## Locating the pressure at which Al4O5 (Cmcm) attains a required lattice parameter b

To identify the pressure giving a lattice parameter b of 10.1343 Å (tolerance 0.0200 Å) for Al4O5 (Cmcm), we performed PBEsol calculations in the unnamed code at several settings. Runs are available at 0, 2.5, 5, 7.5 and 10 GPa and at no other settings.

A calculation at 0 GPa gives a value of 10.2530 Å. Because pressure usually shortens the lattice parameters, a result that is too high points towards 5 GPa. The calculation at that setting gives 10.0187 Å. From the last two runs, a linear estimate puts the target at approximately 2.5 GPa. At 2.5 GPa, the closest available setting, the value is 10.1240 Å. This meets the target of 10.1343 Å: at 2.5 GPa, the value is 10.1240 Å. In total, three runs were required.